## Finding the strain along [1-100] under uniaxial stress at which MoS2 (R3m) reaches the wanted band gap

The question here is at which strain along [1-100] under uniaxial stress the band gap of MoS2 (R3m) reaches 2.190 eV, within 0.010 eV. I answered it with PBE0 calculations in PySCF. The crystal structures were relaxed beforehand with a different method, HSE06+D3. I should say that runs are possible at -2, -1, 0, +1 and +2 % and at nothing in between.

The first run was at 0 %, with a result of 2.279 eV. This is above the target, but a single run doesn't show which way to move. A second run at +2 % gave 2.094 eV. Drawing a straight line through the last two results puts the target at roughly +1.0 %. The closest setting I could use was +1 %, and it gave 2.193 eV. That meets the target within the tolerance, so there was no need to go further. In all, the search used three runs.